The search looks for the thickness of a film with (110) faces that brings the density of states near the Fermi level of LaO (rock salt) to 0.59 states/eV per atom within 0.01 states/eV per atom, using PBEsol calculations in VASP. Each run must use one of the following settings: 5.4, 7.2, 9 and 10.8 Å.

The search starts at 5.4 Å with a result of 0.82 states/eV per atom. Result of the first run, at the edge of the range: too high. The search therefore moves to the only side left and runs 7.2 Å, obtaining 0.78 states/eV per atom. Since the last step fell short, the next run goes on to 9 Å and gives 0.67 states/eV per atom. Continuing in the same direction to 10.8 Å gives 0.59 states/eV per atom. That is close enough to 0.59 states/eV per atom, and no further runs are made.